**Protocol: the strain along [1-100] under uniaxial stress needed for a target uniaxial stress of Si (P6_3/mmc)**

I want to find the strain along [1-100] under uniaxial stress at which Si (P6_3/mmc) has a uniaxial stress of −1.8 GPa, within 0.2 GPa. For this, I run PBEsol calculations in VASP 6.6.1. The protocol allows runs at -1, -0.5, +0.5 and +1 % and at no other settings.

Run 1 is at +0.5 %. It gives 0.8 GPa.

The result so far is too high. Since more stretching needs more tensile stress, I move to −1 %, which gives −1.7 GPa.

The result lies within the tolerance. I end the search after two runs.